Aim of this experiment: find, among 8 crystals that contain sodium, one with a density of 2.18 g/cm³ (tolerance 0.10 g/cm³). Method: PBE+D4 in VASP, one candidate after the other.

The table below lists the mean atomic mass of each candidate, which is already known.

| candidate | structure | mean atomic mass (u) |
|---|---|---|
| NaH | rock salt | 12.0 |
| NaCN | Imm2 | 16.3 |
| NaB | rock salt | 16.9 |
| Na2S | antifluorite | 26.0 |
| NaCrO2 | R-3m | 26.7 |
| NaI | rock salt | 74.9 |
| NaLaMnMoO6 | Cm | 40.9 |
| NaF | rock salt | 21.0 |

To guide the choice, we rely on a trend seen in earlier results for crystals that contain sodium: where the mean atomic mass is higher, the density is mostly higher as well. For NaB, the first candidate, the density is 1.48 g/cm³. The result is below the target. We therefore choose a candidate with a higher mean atomic mass, namely Na2S (26.0 u), and obtain 1.87 g/cm³. Joining the two latest results by a straight line, we expect the target near a mean atomic mass of 33.2 u. We take NaCrO2, whose mean atomic mass of 26.7 u is nearest, and obtain 4.30 g/cm³. At this point the protocol stops. The rule we followed, together with the results collected so far, places the mean atomic mass of the wanted crystal between 26.0 u and 26.7 u. No candidate that remains untried has a mean atomic mass in that interval. The nearest value we obtained was 1.87 g/cm³, for Na2S.